The question taken up next concerns BaCu2O2 (I4_1/amd): which strain along [100] under uniaxial stress gives it a volume per atom of 16.197 Å³, to within 0.010 Å³? It is settled by calculations with PBEsol in VASP. Calculations are available at -1, 0, +1 and +2 % and at no other settings.

A first calculation is made at 0 % and returns 16.037 Å³. So far the result is too low. It is known that stretching a crystal usually gives it more volume, and this points the search toward +2 %. The value there is 16.201 Å³.

With this result inside the tolerance, the search stops here, having taken two runs. An interpolation between the runs places the exact value of 16.197 Å³ at about +1.95 %.